Picking out a crystal of wanted maximum atomic spin moment from films with (001) faces

Which of 12 films with (001) faces has a maximum atomic spin moment of 1.786 μB, within 0.100 μB? We calculate the maximum atomic spin moment one candidate at a time with PBE in FLEUR MaX-R8.1. For each candidate, the density of states near the Fermi level from earlier calculations is as follows.

\begin{tabular}{lrrr}
\hline
candidate & crystal structure & film & DOS within 0.2 eV of the Fermi level (states/eV per atom) \\
\hline
MnFe2(001) & Fmmm & 6.0 Å & 1.35 \\
GdN(001) & – & 10 Å, Gd at the surface & 0.02 \\
CrTe(001) & rock salt & 11.4 Å & 0.53 \\
FeCo(001) & Imma & 16.1 Å & 0.75 \\
AlNi2Ru2(001) & – & 7 Å, Ni at the surface & 1.54 \\
FeCo2Ni2Ru(001) & – & 12 Å, Ru at the surface & 1.26 \\
Ta2Fe(001) & – & 10 Å, Fe at the surface & 1.55 \\
Fe2NiW2(001) & – & 7 Å, W at the surface & 1.50 \\
Ni3Pd2(001) & C2/m & 10.9 Å & 1.56 \\
FeCo2Ni2Pd(001) & – & 12 Å, Pd at the surface & 1.04 \\
Ni(001) & fcc & 19.3 Å & 1.70 \\
Co2Ni3H5(001) & – & 9 Å, Co at the surface & 0.79 \\
\hline
\end{tabular}

The choice is guided by earlier results for films with (001) faces: where the density of states near the Fermi level is higher, the maximum atomic spin moment is mostly smaller.

For Ni(001), the first candidate, the result is 0.763 μB. The value lies below the target. Next is MnFe2(001), whose density of states near the Fermi level of 1.35 states/eV per atom is lower, and it gives 2.272 μB. A straight line through the last two results puts the target at a density of states near the Fermi level of about 1.46 states/eV per atom. Of the candidates left, Fe2NiW2(001) comes nearest with 1.50 states/eV per atom, and it gives 1.837 μB. Here the search ends, since this is the crystal that was looked for.